For Cs2LiYCl6 (Fm-3m), I searched for the strain along [110] under uniaxial stress that sets its volume per atom to 28.82 Å³, within 0.03 Å³, using PET-MAD-S 1.6 in UPET 0.3.1. Only the following settings could be computed: -1, 0, +1 and +2 %.

At 0 %, the result is 28.89 Å³. So far the value was too high. It is well established that stretching a crystal usually gives it more volume, so the next setting to try was -1 %, and it gave 28.74 Å³. No available setting meets the target of 28.82 Å³ within the tolerance. It sits between the results for -1 % and 0 %, which are neighbours, and the nearer one is 0 % at 28.89 Å³. Interpolating linearly between the two puts the target at about -0.5 %.